The target was a shear modulus of 74.19 GPa, within 2.00 GPa, among 10 crystals of space group P4/mmm. Calculations used PET-MAD-S 1.6 in UPET, one candidate at a time. For reference, the candidates' mean nearest-neighbour distances from earlier calculations were as follows.

| candidate | mean nearest-neighbour distance (Å) |
|---|---|
| Mg4SiGe | 2.75 |
| InPt6Bi | 2.85 |
| In2BrF | 3.10 |
| SrCdF4 | 2.39 |
| LiAs | 2.82 |
| TaNbN2 | 2.20 |
| NbCu2Pt | 2.69 |
| Cs2CuBiI6 | 3.14 |
| NaLiBr2 | 2.87 |
| CsGeI2F | 2.86 |

Earlier data on crystals of space group P4/mmm linked a larger mean nearest-neighbour distance with a lower shear modulus in most cases. This relation, limited to crystals of space group P4/mmm, directed the search.

1. First, NbCu2Pt was calculated. Its shear modulus came out as 32.19 GPa.
2. Too low. A smaller mean nearest-neighbour distance was sought, and TaNbN2, at 2.20 Å, gave 74.41 GPa.

This crystal met the target, so the search stopped here.